The goal is a crystal with a mean nearest-neighbour distance of 2.2425 Å, within 0.0300 Å. The candidates are 12 crystals that contain nitrogen. We compute them one after another with r2SCAN in VASP 6.6.1.

The mean atomic mass is already known for every candidate, as listed below.

```
candidate	structure	mean atomic mass (u)
Ti4W2CN	P-3m1	73.15
Hf2TaN	Cmmm	137.98
AgCNO	R3m	37.47
Al2GaPN2	Cm	30.45
La2PN	P4/nmm	80.70
Ta2V3CN4	P3m1	58.28
LaN2	fluorite	55.64
Na3BN2	P2_1/c	17.97
TaNb2N3	Pmn2_1	68.13
CrMoN2	P6_3/mmc	43.99
LiSi2N3	Cmc2_1	17.52
B6As3P2N	P3m1	30.47
```

The choice of candidates follows a trend in earlier results for crystals that contain nitrogen. There, a higher mean atomic mass mostly comes with a larger mean nearest-neighbour distance.

We compute Ti4W2CN first and obtain 2.2880 Å.

The value lies above the target, so we move to a lower mean atomic mass. TaNb2N3 has 68.13 u and gives 2.2234 Å.

The search is complete after two runs, as this crystal meets the target within the tolerance.